### Picking a crystal by its maximum zone-centre phonon frequency without LO shift from among crystals of four elements

The task: find among 10 crystals of four elements one whose maximum zone-centre phonon frequency without LO shift is 826.85 cm⁻¹, within 30.00 cm⁻¹. I worked through the candidates one at a time with PET-OMAD-S in UPET. I started from earlier calculations, which provide the mean nearest-neighbour distance of every candidate, as listed below.

| candidate | mean nearest-neighbour distance (Å) |
|---|---|
| BiSbTe2Se (C2) | 2.83 |
| Li2Mg3As2S (P4/mmm) | 2.60 |
| Al2GaAs2N (P3m1) | 2.17 |
| Zn2Pb2TeSe3 (Pm) | 2.57 |
| TiTa2Nb2C5 (Cm) | 2.18 |
| HfTaWN3 (P3m1) | 2.18 |
| Al4Ga2As5N (P3m1) | 2.31 |
| ZnCdW2O8 (P2) | 1.89 |
| Sn2Pb6TeSe7 (Pm) | 3.01 |
| Cs2InAgCl6 (Fm-3m) | 2.77 |

Among crystals of four elements, earlier results suggest that a larger mean nearest-neighbour distance mostly goes with a lower maximum zone-centre phonon frequency without LO shift. That gave me a way to choose. The search opens with Zn2Pb2TeSe3, whose maximum zone-centre phonon frequency without LO shift turns out to be 209.26 cm⁻¹. The value is too low, so the next candidate has a smaller mean nearest-neighbour distance: Al2GaAs2N, at 2.17 Å, giving 652.84 cm⁻¹. A straight line through the last two results puts the target at a mean nearest-neighbour distance of about 2.01 Å. Of the remaining candidates, ZnCdW2O8 comes nearest (1.89 Å), and it gives 871.02 cm⁻¹. So the trail goes cold. The rule behind my search, read together with the values already in hand, points to a mean nearest-neighbour distance somewhere from 1.89 Å to 2.17 Å. None of the untried crystals has one there. Of everything I computed, ZnCdW2O8 came nearest, with 871.02 cm⁻¹.